### A survey of crystals with the rock-salt structure in pursuit of a target minimum direct gap

Here, 9 crystals with the rock-salt structure are candidates for a minimum direct gap of 2.9 eV, with a tolerance of 0.2 eV. Their minimum direct gaps are calculated singly with HSE06+D3(BJ), run in VASP 6.6.1, until one fits. The crystal structures used here had previously been relaxed with PBEsol.

For each candidate, the mean atomic mass is available in advance, as shown here.

```
candidate  mean atomic mass (u)
MgSe                      51.64
CsCl                      84.18
RbCl                      60.46
LiCl                      21.20
SrTe                     107.61
AlN                       20.49
NaCl                      29.22
BaSe                     108.15
CdS                       72.23
```

Earlier results for crystals with the rock-salt structure show that those with a higher mean atomic mass mostly have a smaller minimum direct gap, and this guides the choice among the candidates.

1. Beginning with NaCl, the minimum direct gap is found to be 6.6 eV.
2. Too high, then. Moving to a higher mean atomic mass leads to CsCl (84.18 u), for which the calculation returns 6.4 eV.
3. With the value above the target, BaSe is chosen for its higher mean atomic mass of 108.15 u. Its result is 3.0 eV.

This crystal is therefore the one sought, and the search ends here.